## Density of H6C12S4N2Cl2O (P-1) against pressure, aiming for a target value

We want the pressure that brings the density of H6C12S4N2Cl2O (P-1) to 2.299 g/cm³, give or take 0.020 g/cm³. Calculations with rVV10, run in the unnamed code, are used to find it. For reference, the available settings are 0, 1.5, 3 and 6 GPa, and no others.

The first run, at 0 GPa, gives 1.903 g/cm³. Because pressure raises the density, and the current value is too low, 1.5 GPa is the setting to try next. It gives 2.043 g/cm³. Drawing a straight line through the last two points puts the target near 4.2 GPa. We run the nearest available setting, 3 GPa, and get 2.140 g/cm³. On a straight line through the last two results, the target would lie at about 5.5 GPa. The nearest setting to hand is 6 GPa. It gives 2.286 g/cm³. Inside the tolerance, so no further runs are needed. Four runs in all.